Among 9 crystals of space group P-43m, one with a minimum direct gap of 2.291 eV within 0.070 eV is sought. The calculations use r2SCAN in the unnamed plane-wave code, one candidate at a time.

Earlier calculations already provide mean nearest-neighbour distance for all candidates, summarised in this table.

| candidate | mean nearest-neighbour distance (Å) |
|---|---|
| Zn3CdS4 | 2.369 |
| AlIn3P4 | 2.452 |
| Zn4SeS3 | 2.354 |
| ZnBe3Se4 | 2.276 |
| Cd4SeS3 | 2.563 |
| Si3SnC4 | 1.940 |
| Be4SeS3 | 2.131 |
| AlIn3As4 | 2.540 |
| NbCu3Se4 | 2.448 |

Guiding the choice is a rule from earlier results for crystals of space group P-43m: as mean nearest-neighbour distance rises, minimum direct gap mostly falls. A first calculation on ZnBe3Se4 yields 3.167 eV. Too high. Next is AlIn3As4, whose mean nearest-neighbour distance of 2.540 Å is larger, with a result of 0.695 eV. Next, Zn3CdS4 is chosen, since its mean nearest-neighbour distance of 2.369 Å lies nearest to the 2.370 Å given by a straight line through the last two results. It gives 2.297 eV. This crystal is the one that was looked for, and the search ends here.